We want a crystal with an electron affinity of 1.01 eV, give or take 0.08 eV, from a set of 10 single layers. Each candidate gets its own SCAN calculation in VASP.

Here is the band gap of each candidate, from earlier calculations.

```
candidate  band gap (eV)
Bi2S3               1.34
CaAl2S4             2.33
CaO                 2.90
GeSb2Te4            0.74
GaS                 2.81
Bi2Se3              1.10
GeBi2Te4            1.08
GaN                 2.62
MgAl2S4             2.54
BeAl2S4             2.23
```

Among single layers, a larger band gap has mostly gone with a smaller electron affinity in earlier results. That guides the choice here. Candidate one is GeBi2Te4, which gives 4.21 eV. That is above the target. A crystal with a larger band gap should help, so CaO (2.90 eV) is next, giving 1.06 eV. This crystal meets the target, and we stop.